I want to know at what biaxial strain in the (100) plane the mean nearest-neighbour distance of AgW6 (Fmmm) comes to 2.723 Å, within 0.001 Å, and I determine this from EAM calculations run in LAMMPS. For this check, calculations are possible at -1.6, -0.8, 0, +0.8 and +1.6 % only, and I cannot add intermediate settings.

At −0.8 % the result is 2.727 Å.

It is known that stretching a crystal usually moves its atoms apart. The value I have is too high, so I stepped to −1.6 % on the appropriate side and obtained 2.721 Å.

Conclusion: no available setting gives 2.723 Å within tolerance. The results for −1.6 % and −0.8 %, which sit next to each other, fall on either side of it. −1.6 % comes closest with 2.721 Å. Interpolating linearly between the two, I expect the target at about −1.33 %.